Finding the strain along [010] under uniaxial stress that gives B7SbN8 (Cm) a chosen volume per atom

Target: a volume per atom of 11.285 Å³ for B7SbN8 (Cm), within 0.010 Å³. The setting to vary is the strain along [010] under uniaxial stress. All runs use PBE+D3(BJ) in VASP. The search is limited to -1.5, -0.75, 0, +0.75 and +1.5 %. Runs cannot be made at any other setting.

The search starts at 0 %. The result is 11.373 Å³. The value so far is too high. It is known that stretching a crystal usually gives it more volume. The next setting is therefore -0.75 %. It gives 11.288 Å³. This is within the tolerance. The search ends.